### SiC (wurtzite): setting mean nearest-neighbour distance by biaxial strain in the (0001) plane

Target for SiC (wurtzite): mean nearest-neighbour distance of 1.917 Å, tolerance 0.001 Å. The setting varied is biaxial strain in the (0001) plane. Calculations use PBE in SIESTA. Only 0, +1, +2 and +3 % are open for calculation.

The first calculation, at 0 %, returns 1.903 Å. As stretching a crystal usually moves its atoms apart, a value that is too low calls for a step toward +2 %. That run gives 1.922 Å.

The target lies between the results at 0 % and +2 %. Next run at +1 %: 1.917 Å. This result is close enough to 1.917 Å, and the search ends.